Among 12 crystals that contain cadmium, we looked for a band gap of 3.27 eV to within 0.10 eV, calculating one candidate at a time with PBEsol in ABINIT. The table below lists the mean nearest-neighbour distance of each candidate, taken from earlier calculations.

\begin{tabular}{lrr}
\hline
candidate & structure & mean nearest-neighbour distance (Å) \\
\hline
Cd4Se3S & Cm & 2.581 \\
CdSO4 & Cmcm & 1.610 \\
MgCdSe2 & R3m & 2.589 \\
ZnCdSe2 & R3m & 2.489 \\
BaCd & CsCl type & 3.602 \\
ZnCdSiGeO6 & R3 & 1.864 \\
CdTe & wurtzite & 2.812 \\
ZnAl4CdO8 & F-43m & 1.936 \\
CdHgTeSe & P3m1 & 2.688 \\
ZnIn4CdO8 & F-43m & 2.124 \\
Cd5Te4Se & I-4 & 2.728 \\
Mg2ZnCdTe4 & P3m1 & 2.731 \\
\hline
\end{tabular}

Among crystals that contain cadmium, a larger mean nearest-neighbour distance had mostly gone with a smaller band gap in earlier results, and we chose candidates accordingly.

The first candidate was Cd5Te4Se, and its band gap came out as 0.57 eV. The result fell short of the target, so we went to ZnCdSiGeO6, whose mean nearest-neighbour distance of 1.864 Å is smaller. It gave 2.53 eV. The value was below the target. We moved to a smaller mean nearest-neighbour distance and took CdSO4 (1.610 Å), which gave 3.25 eV. The result was within the tolerance, and the search ended with this crystal.